Task: find the share of O replaced by Se at which the formation energy of ZnO (P4_2/mnm) reaches -0.991 eV/atom, within 0.050 eV/atom. Calculations use PBE in SIESTA. Runs are possible at 0, 25, 50, 75 and 100 % only.

Run 1 at 25 % gives -1.188 eV/atom. The value is below target. To find the direction, we run at 0 %. Result: -1.563 eV/atom. The last step went the wrong way. Next is 75 %, on the other side. It gives -0.736 eV/atom. A linear estimate puts the target near 52 %. The run at 50 %, the nearest available, gives -1.010 eV/atom. The result is close enough to -0.991 eV/atom. The search ends here, after four runs.